The aim was to find the biaxial strain in the (010) plane at which the mean nearest-neighbour distance of Sr2MgB2O6 (C2/m) reached 1.665 Å, within 0.001 Å. Each run was a PBE calculation in VASP 6.6.1. No runs were possible at settings other than -1.5, -0.75, 0, +0.75 and +1.5 %.

The first calculation was done at 0 % and gave 1.674 Å.

The last value was too high. The next setting, -1.5 %, was taken from the side indicated by the fact that stretching a crystal usually moves its atoms apart, and the run gave 1.665 Å.

This met the target within the tolerance. In all, two runs were made.